**Which pressure gives LaLuRu6Si4 (P6/mmm) the wanted mean nearest-neighbour distance**

I looked for the pressure that gives LaLuRu6Si4 (P6/mmm) a mean nearest-neighbour distance of 2.546 Å, allowing 0.001 Å either way. The calculations use PBE in SIESTA 5.4.2. The available runs cover 0, 1.5, 3 and 4.5 GPa and nothing in between.

Starting at 1.5 GPa, I obtain 2.559 Å.

At this point the value was too high, and it is known that pressure usually brings the atoms closer together. Following that, I tried 3 GPa, which gave 2.552 Å.

The linear estimate from the last two points is 4.3 GPa. I take 4.5 GPa as the nearest available setting. It gives 2.546 Å.

That is close enough, so no further runs were needed.